The target is a density of 12.45 g/cm³, with a tolerance of 0.30 g/cm³. There are 11 crystals of space group P6/mmm to choose from. We calculate them one at a time, with rSCAN in GPAW.

The mean atomic mass does not need to be calculated. The table below gives it for every candidate.

| candidate | mean atomic mass (u) |
|---|---|
| HfB2 | 66.7 |
| Cu2W | 103.6 |
| LaCu2 | 88.7 |
| TaCu2 | 102.7 |
| YZn5 | 69.3 |
| Li2La | 50.9 |
| TaB2 | 67.5 |
| HfC2 | 67.5 |
| Cu2Mo | 74.3 |
| CaZn5 | 61.2 |
| YSi2 | 48.4 |

Earlier work on crystals of space group P6/mmm gives us a hint. If the mean atomic mass is higher, the density is mostly higher as well. We follow this hint when choosing.

The first candidate is CaZn5. Its density comes out as 6.00 g/cm³. This falls short of the target. Next we look for a higher mean atomic mass. We take LaCu2, whose mean atomic mass is 88.7 u. It yields 7.13 g/cm³. This result is too low. So we pick a crystal with a higher mean atomic mass. We choose Cu2W, whose mean atomic mass is 103.6 u. It gives 13.35 g/cm³. A straight line through the last two results puts the target at a mean atomic mass of about 101.4 u. Of the remaining candidates, TaCu2 comes nearest (102.7 u), and it gives 12.60 g/cm³. Here we have found the crystal we were looking for. No more candidates need checking.